Using r2SCAN in VASP 6.6.1, the mean nearest-neighbour distance is calculated for one candidate after another, in order to find which of 13 crystals that contain phosphorus reaches 2.0062 Å within 0.0300 Å. Already known for all candidates is the mean atomic mass, listed in the table below.

| candidate | structure | mean atomic mass (u) |
|---|---|---|
| SiSnP2 | I-42d | 52 |
| NbVPC | R3m | 47 |
| B3P2N | Imm2 | 18 |
| Al4SbP2N | P-4m2 | 38 |
| Al5InAs5P | Pm | 55 |
| Al3As2P | Cmc2_1 | 44 |
| YP6 | Pm-3m | 39 |
| In5As3P2 | Imm2 | 86 |
| Ca2SiSnP4 | I-4 | 44 |
| Al4Sb3P | P-43m | 63 |
| In6PN5 | Cm | 66 |
| WP | rock salt | 107 |
| B3PN2 | Imm2 | 15 |

Since earlier results for crystals that contain phosphorus show that a higher mean atomic mass mostly accompanies a larger mean nearest-neighbour distance, this relation serves as a guide in choosing among the candidates.

Starting with Ca2SiSnP4, the calculated mean nearest-neighbour distance is 2.4304 Å.

As the value exceeds the target, the next candidate should have a lower mean atomic mass. This is B3PN2, at 15 u, which gives 1.6434 Å.

To raise the result, the search moves to a higher mean atomic mass: YP6, with 39 u, gives 2.3212 Å.

Since the value is too high, a candidate with a lower mean atomic mass is chosen, namely B3P2N (18 u). The calculation gives 1.7235 Å.

A straight line through the last two results puts the target at a mean atomic mass of about 28 u. Of the crystals left, Al4SbP2N comes nearest, with 38 u. It gives 2.2672 Å.

The search therefore ends without a match. On the evidence of the results so far and the rule that guided the search, the wanted crystal should have a mean atomic mass between 18 u and 38 u, yet none of the untried candidates falls within that interval. The closest value obtained was that of Al4SbP2N, at 2.2672 Å.